To find the biaxial strain in the (0001) plane for which the minimum direct gap of Si2Ge (P-3m1) is 1.277 eV (within 0.030 eV), I ran a series of PBEsol calculations in VASP. Only -2, -1, 0, +1 and +2 % can be used as settings.

The first run, at 0 %, gives 1.154 eV. The result falls short of the target, but from one run I cannot tell whether to increase or decrease the setting. A second run at −2 % gives 1.433 eV.

Drawing a straight line through the two most recent results puts the target at roughly −0.9 %. The nearest setting I can use is −1 %. It gives 1.298 eV. This is within the tolerance of the target, so I stopped the search here.

For reference, all of these runs are collected in the following table in the order I made them.

| strain (%) | minimum direct gap (eV) |
|---|---|
| 0 | 1.154 |
| −2 | 1.433 |
| −1 | 1.298 |